Calculations with PET-OMat-S+D3(BJ) in UPET 0.3.1, one candidate at a time, are used to find which of 11 crystals of space group P2/m has a maximum zone-centre phonon frequency without LO shift of 126.6 cm⁻¹, within 9.0 cm⁻¹. Earlier calculations give the mean nearest-neighbour distance of each candidate, listed in the table below.

| candidate | mean nearest-neighbour distance (Å) |
|---|---|
| Sc7InN8 | 2.2312 |
| MgInSe2I | 2.6820 |
| ZrSn3S8 | 2.5703 |
| MgCdCl4 | 2.5404 |
| CaCdBr4 | 2.8282 |
| NaLaMg4Sb4 | 2.9136 |
| ZnCdCl4 | 2.5092 |
| MgScSe2I | 2.6582 |
| CaCdI4 | 3.0402 |
| Sc2PBrCl2 | 2.4839 |
| SnPbI4 | 3.1984 |

We can be guided by a trend seen before in crystals of space group P2/m: those with a larger mean nearest-neighbour distance mostly have a lower maximum zone-centre phonon frequency without LO shift. A calculation for ZnCdCl4 comes first and yields 246.3 cm⁻¹. We are above the target, so we move to MgInSe2I, with a larger mean nearest-neighbour distance of 2.6820 Å. Its result is 302.8 cm⁻¹. The result for MgInSe2I moved away from the target, against the rule of thumb. So the mean nearest-neighbour distance is not all that counts, and we continue. Since the value is too high, we look for a larger mean nearest-neighbour distance. CaCdI4, at 3.0402 Å, gives 202.4 cm⁻¹. Since the value is too high, we look for a larger mean nearest-neighbour distance. SnPbI4, at 3.1984 Å, gives 127.5 cm⁻¹. Since this crystal meets the target, the search is finished after four runs.